# Search over pressure for a set density of WPF (P-6m2)

The question is which pressure brings the density of WPF (P-6m2) to 9.080 g/cm³, within 0.020 g/cm³. Calculations with PBE+D3(BJ) in VASP answer it. The set of possible settings is limited to 0, 1, 2 and 3 GPa.

The first run, at 0 GPa, gives 8.798 g/cm³.

The value so far is too low. It is known that pressure raises the density. This points to 2 GPa. The run there gave 9.080 g/cm³.

This matches the target within the tolerance. The search ends here.